We look for the share of Nb replaced by Cr that brings the lattice parameter c of TaNbN2 (P-6) to 5.8462 Å, within 0.0100 Å, calculating each setting with SevenNet-0 in SevenNet. Only the settings 0, 33.3, 66.7 and 100 % are available, so the search is limited to these values.

Run one is at 66.7 %. It gives 5.8187 Å. This falls short of the target. A second run at 33.3 % shows how the value responds, giving 5.8200 Å. This moved in the right direction, though not far enough. The next run is further on, at 0 %, and gives 5.8844 Å. We end the search without a match. The neighbouring settings 0 % and 33.3 % bracket the target of 5.8462 Å, yet both miss the tolerance. 33.3 % comes closest, giving 5.8200 Å, and a linear estimate puts the target at about 20 %.